### Matching a wanted formation energy within crystals of three elements

Which of 12 crystals of three elements has a formation energy of -2.311 eV/atom, within 0.040 eV/atom? The formation energy is calculated for one candidate at a time with PBEsol in VASP. The candidates and their mean nearest-neighbour distances, as found in earlier calculations, are these:

| candidate | mean nearest-neighbour distance (Å) |
|---|---|
| TiNbSi2 (Heusler) | 2.6873 |
| SrCeH6 (R-3m) | 2.1199 |
| Li9Sb2As (Cmcm) | 2.5943 |
| Ti2Mo2C3 (R3m) | 2.1110 |
| HfVSe4 (Cmmm) | 2.4984 |
| CuPd2Sn (P4/mmm) | 2.7545 |
| BaCO3 (R32) | 1.5746 |
| MgTiS3 (P1) | 2.3564 |
| Mn3NCl3 (Pm-3m) | 2.4143 |
| GaAlN2 (Ima2) | 1.9047 |
| NiRhAs (P4/nmm) | 2.3561 |
| Ba3EuSi8 (Cmmm) | 2.6812 |

Within crystals of three elements, earlier results link a larger mean nearest-neighbour distance to a higher formation energy in most cases. This points the search to the next candidate. The first candidate is MgTiS3, with a formation energy of -1.278 eV/atom. This is too high, so a crystal with a smaller mean nearest-neighbour distance is next: BaCO3, with 1.5746 Å. It gives -2.284 eV/atom. This crystal is therefore the one sought, and the search ends after two runs.